Which of 9 crystals of space group I4/mmm has a minimum direct gap of 2.103 eV, within 0.090 eV? The minimum direct gap is calculated with v2-sregTM in VASP 6.6.1, one candidate at a time. Geometries come from a prior relaxation with r2SCAN. Already known for all candidates is the mean atomic mass:

<table>
<tr><th>candidate</th><th>mean atomic mass (u)</th></tr>
<tr><td>Mg6ZnO7</td><td>23</td></tr>
<tr><td>Ba3PtO4</td><td>84</td></tr>
<tr><td>Hf2N2O</td><td>80</td></tr>
<tr><td>Mg6CdO7</td><td>26</td></tr>
<tr><td>Ca2SiO4</td><td>25</td></tr>
<tr><td>Zr2N2O</td><td>45</td></tr>
<tr><td>Ti2N2O</td><td>28</td></tr>
<tr><td>Ba3PdO4</td><td>73</td></tr>
<tr><td>Ba3NiO4</td><td>67</td></tr>
</table>

Earlier results for crystals of space group I4/mmm show that a higher mean atomic mass mostly goes with a smaller minimum direct gap. This guides the choice among the candidates.

Mg6ZnO7 comes first and gives 4.095 eV. Too high. Next is Ba3NiO4, whose mean atomic mass is higher at 67 u, giving 1.869 eV. The result is too low, so Zr2N2O follows, with a lower mean atomic mass of 45 u. It yields 2.127 eV. The value falls inside the tolerance, so the search stops with this crystal.